Target effective hole mass within crystals of space group P3m1

Among 10 crystals of space group P3m1, one with an effective hole mass of 0.695 mₑ, within 0.030 mₑ, is sought. Each candidate gets its own PBE calculation in GPAW 26.7.0. Before these runs, all structures were relaxed using PBEsol. From earlier calculations, band gap for each candidate is as follows.

\begin{tabular}{lr}
\hline
candidate & band gap (eV) \\
\hline
Zn2CdHgS4 & 0.82 \\
Sc2AlGa3N6 & 1.40 \\
TiSi2C3 & 1.20 \\
Al7BN8 & 4.07 \\
MgZnSeS & 2.02 \\
ScInB2N4 & 1.34 \\
BeCd3TeSe3 & 0.92 \\
BeCd3Se2S2 & 0.96 \\
MgZnCd2O4 & 0.41 \\
AlGa2As2P & 1.05 \\
\hline
\end{tabular}

Earlier results for crystals of space group P3m1 show that those with a larger band gap mostly have a larger effective hole mass. This guides the choice.

1. First candidate: Zn2CdHgS4, with an effective hole mass of 0.353 mₑ.
2. That is below the target, so the next candidate should have a larger band gap: Sc2AlGa3N6, whose band gap is 1.40 eV. It gives 0.692 mₑ.

This is the crystal sought, and the search ends.